**Which of the crystals that contain aluminium has the required minimum direct gap**

Which of 10 crystals that contain aluminium has a minimum direct gap of 4.4 eV, within 0.2 eV? To answer this, we calculate the minimum direct gap of one candidate after another with PBE in VASP 6.6.1.

For each candidate, the volume per atom has already been calculated. The table gives these values.

| candidate | structure | volume per atom (Å³) |
|---|---|---|
| Al2BiSb | R3m | 31.8 |
| Al3BN4 | Pmm2 | 9.4 |
| AlGa3As2P2 | R3m | 22.2 |
| BaHfAl2O6 | R32 | 11.2 |
| Al2O3 | Pnma | 8.4 |
| KScTaAlO6 | P4mm | 11.8 |
| CsAlO2 | Fd-3m | 17.3 |
| Al3Ga2In3N8 | P3m1 | 12.9 |
| SrZrAl2O6 | P-3m1 | 12.4 |
| ScAl2GaSb4 | Cm | 31.8 |

The choice is guided by a tendency seen in earlier results for crystals that contain aluminium: a larger volume per atom mostly goes with a smaller minimum direct gap. Starting with ScAl2GaSb4, we obtain 0.7 eV. Since the value is too low, the next candidate should have a smaller volume per atom. We choose BaHfAl2O6 (11.2 Å³), which gives 3.2 eV. The value lies below the target, which points to a crystal with a smaller volume per atom. For Al2O3, with 8.4 Å³, the result is 4.3 eV. This crystal is therefore the one sought, and the search ends here.